## Looking through crystals that contain nitrogen for the right maximum zone-centre phonon frequency without LO shift

Among 8 crystals that contain nitrogen, we looked for a crystal whose maximum zone-centre phonon frequency without LO shift came to 1068.87 cm⁻¹, to within 20.00 cm⁻¹, running PET-OMat-S in UPET for one candidate at a time. Here is the mean nearest-neighbour distance for each candidate, as known from earlier calculations.

<table>
<tr><th>candidate</th><th>mean nearest-neighbour distance (Å)</th></tr>
<tr><td>ScGa5N6 (Cm)</td><td>1.975</td></tr>
<tr><td>HfRuWN3 (I4mm)</td><td>2.068</td></tr>
<tr><td>Y3Sc4GaN8 (Pm)</td><td>2.232</td></tr>
<tr><td>SnPN3 (Amm2)</td><td>1.732</td></tr>
<tr><td>TaNbAsN (Pc)</td><td>2.179</td></tr>
<tr><td>LuScC3N6 (Cm)</td><td>1.414</td></tr>
<tr><td>CaZnIN (R3m)</td><td>2.531</td></tr>
<tr><td>TaVN2 (Imm2)</td><td>2.141</td></tr>
</table>

We relied on a trend from earlier results for crystals that contain nitrogen: a larger mean nearest-neighbour distance mostly came with a lower maximum zone-centre phonon frequency without LO shift. We picked LuScC3N6 to start with, and it came out at 2104.86 cm⁻¹. It was too high, so we went for a crystal with a larger mean nearest-neighbour distance. That was HfRuWN3, at 2.068 Å, and it came out at 746.79 cm⁻¹. The linear estimate from the last two results gave a mean nearest-neighbour distance of about 1.913 Å for the target. Nearest among the rest was ScGa5N6, at 1.975 Å, with a result of 678.73 cm⁻¹. ScGa5N6 broke the rule of thumb and moved away from the target, so more than mean nearest-neighbour distance was at play. The search went on. To bring the value up, the next pick had a smaller mean nearest-neighbour distance. It was SnPN3, whose mean nearest-neighbour distance was 1.732 Å, and the result was 1057.18 cm⁻¹. So this was the crystal we had been looking for.